We look among 8 crystals of the Cu3Au type that contain cobalt for one with a Debye temperature of 261.9 K, within 6.0 K. The Debye temperature is calculated with SevenNet-l3i5 in SevenNet, one candidate after another.

The mean atomic mass of each candidate is already known and is listed in the table below.

| candidate | mean atomic mass (u) |
|---|---|
| CoPd3 | 94.55 |
| TaCo3 | 89.44 |
| Al3Co | 34.97 |
| ZrCo3 | 67.01 |
| HfCo3 | 88.82 |
| FeCo3 | 58.16 |
| CoNi3 | 58.75 |
| Co3Pt | 92.97 |

Earlier results for crystals of the Cu3Au type that contain cobalt show that those with a higher mean atomic mass mostly have a lower Debye temperature. We use this to guide the choice among the candidates.

The first candidate is Al3Co. Its Debye temperature is 459.0 K. We are above the target, so a crystal with a higher mean atomic mass comes next. For HfCo3, with 88.82 u, the value is 261.1 K. Since the result falls within the tolerance, the search ends with this crystal.